Calculations at the r2SCAN level in VASP were used to locate the biaxial strain in the (001) plane at which WO3 (ReO3 type) attains a minimum direct gap of 1.92 eV, to within 0.01 eV. Runs can be carried out only at 0, +0.8, +1.6 and +2.4 %, with no intermediate settings.

The search starts at +0.8 % with a result of 1.98 eV.

As the value exceeds the target and one run alone gives no indication of direction, we tried +2.4 % next and obtained 1.84 eV.

A straight line through the last two runs reaches the target at about +1.49 %. The nearest available setting is +1.6 %, which gives 1.92 eV.

This agrees with the target of 1.92 eV within the tolerance, and the search therefore ends here.

For completeness, every run discussed in this section is collected in the following table in chronological order.

| strain (%) | minimum direct gap (eV) |
|---|---|
| 0.8 | 1.98 |
| 2.4 | 1.84 |
| 1.6 | 1.92 |